### Finding the biaxial strain in the (0001) plane that gives MoSe2 (P6_3/mmc) a chosen density

For MoSe2 (P6_3/mmc), we search for the biaxial strain in the (0001) plane that brings the density to 7.10 g/cm³, allowing a deviation of 0.02 g/cm³. All runs use CHGNet 0.3.0+D3(BJ) in the chgnet package. Only the following settings are available for runs: -1.5, 0, +1.5 and +3 %.

At -1.5 %, the starting point, the result is 7.23 g/cm³.

Because stretching a crystal usually lowers its density, a result that is too high points toward 0 %. Running at 0 %, we obtain 7.10 g/cm³.

That is within the tolerance, and the search is complete.